We determine the strain along [100] under uniaxial stress for which the volume per atom of SiGeSn (Imm2) comes to 26.20 Å³, within 0.01 Å³, by a sequence of calculations with GFN1-xTB in tblite 0.8.0. At settings other than 0, +1, +2 and +3 %, no runs could be done.

A first run is made at +1 %. It gives 26.05 Å³.

It is known that stretching a crystal usually gives it more volume. With the current value too low, the search therefore moves to +3 %, where the result is 26.20 Å³.

Since this value satisfies the tolerance, the search terminates after two runs.